Calculations with rev-vdW-DF2 in VASP are used to find out at which pressure the volume per atom of MgPbSeS (Pm) equals 22.938 Å³, within 0.090 Å³. Only the following settings are available for runs: 0, 1, 2 and 4 GPa.

The first run, at 0 GPa, gives 24.786 Å³. Our current result is too high. We know that pressure lowers the volume per atom, and this tells us to move to 2 GPa. There the value is 23.716 Å³. Drawing a straight line through the last two results, we expect the target near 3.5 GPa. We run at 4 GPa, the closest setting available, and obtain 22.920 Å³. Since this is within the tolerance, the search is finished after three runs.